W4Mo3 (Fmm2): vary strain along [010] under uniaxial stress until the transverse strain is 0.446 % (tolerance 0.060 %). Calculated with PBEsol using VASP 6.6.1. Runs are available only at -2, -1, +1 and +2 %.

At +2 %: -0.567 %. Value so far is too low. Since a crystal that is stretched in one direction usually shrinks across it, the next setting is +1 %, which gives -0.293 %. From a linear fit to the last two runs, target near -1.7 %. Closest setting -2 % gives 0.631 %. A line through the last two results gives about -1.4 %. Nearest setting is -1 %, result 0.310 %. Result: no setting qualifies. Closest is -1 % with 0.310 %. The target of 0.446 % lies between the values for -2 % and -1 %, two neighbouring settings, and interpolating linearly between them places it at about -1.4 %.

All runs described above, in the order they were made:

```
strain (%)	transverse strain (%)
2	-0.567
1	-0.293
-2	0.631
-1	0.310
```